Screening films that contain aluminium for a target band gap

Calculations with PBE in the unnamed code were made, one candidate at a time, to find which of 12 films that contain aluminium reached a band gap of 1.458 eV, within 0.080 eV.

Before the search, the mean nearest-neighbour distance of every candidate was available from earlier work, and these values were tabulated as follows.

```
candidate          crystal structure                     film  mean nearest-neighbour distance (Å)
TiAl5Co(001)                       –  13 Å, Ti at the surface                               2.5480
AlGaIn3As3N2(010)                 Cm                    3.9 Å                               2.1273
Al2BiAs(11-20)                  P3m1                   10.7 Å                               2.5392
AlGa2AsP2(11-20)                P3m1                    5.9 Å                               2.3808
AlGaO3(11-20)                    R-3                    4.9 Å                               1.8452
LaAl3Ag(100)                    I4mm                   13.1 Å                               2.7406
AlIn2SbP2(100)                  Imm2                   10.5 Å                               2.5238
AlNi(10-10)                     R-3m                    5.5 Å                               2.4160
AlGaIn2P4(010)                    Cm                   10.1 Å                               2.4174
VAl3(100)                     I4/mmm                    9.4 Å                               2.6559
Al3AsN2(100)                    Imm2                    8.2 Å                               1.9689
ScAl2InO6(010)                P2_1/c                    5.1 Å                               1.8574
```

For films that contain aluminium, a larger mean nearest-neighbour distance had mostly coincided with a smaller band gap in earlier results, so candidates were selected with this in mind.

1. The calculation for TiAl5Co(001), the first candidate, gave 0.000 eV.
2. The result was too low. A candidate with a smaller mean nearest-neighbour distance was therefore chosen, Al3AsN2(100) at 1.9689 Å, and it gave 1.498 eV.

The calculation for Al3AsN2(100) gave 1.498 eV, which met the target of 1.458 eV after two runs.